An elastic constant C33 of 320 GPa, within 10 GPa, was sought among 15 crystals that contain nickel by calculating one candidate at a time with PET-OMAD-S in UPET.

Values of the volume per atom, obtained in earlier calculations, are available for all candidates and are listed below.

| candidate | volume per atom (Å³) |
|---|---|
| TlNi2S2 (I4/mmm) | 17.292 |
| Al2NiCu (P4/mmm) | 12.263 |
| Co3NiSi4 (R3) | 10.647 |
| ZnNiCu2 (P4/mmm) | 11.402 |
| NiCu (R-3m) | 10.755 |
| Ni4Si3Ge (R3) | 11.548 |
| NbNi3 (I4/mmm) | 11.911 |
| NiRu3 (P-6m2) | 12.718 |
| SrNiF6 (R-3m) | 12.065 |
| Ni2BrN (P-4m2) | 14.577 |
| Ni4W (I4/m) | 11.284 |
| Ni2B (I4/mcm) | 8.489 |
| TaNi3 (I4/mmm) | 11.898 |
| SrNiCl6 (R-3m) | 22.981 |
| K2NiCl4 (P4/mmm) | 27.808 |

For crystals that contain nickel, earlier results indicate that the elastic constant C33 is mostly lower where the volume per atom is larger. This was taken into account when the candidates were chosen.

The first candidate is Co3NiSi4, whose elastic constant C33 was calculated as 369 GPa.

A crystal with a larger volume per atom was needed after this high value, and Al2NiCu, at 12.263 Å³, was calculated, giving 157 GPa.

According to a linear estimate, a volume per atom of about 11.021 Å³ is required. The nearest candidate left is Ni4W, at 11.284 Å³, which gave 323 GPa.

This crystal is thus the one that was looked for, and no further candidates were calculated.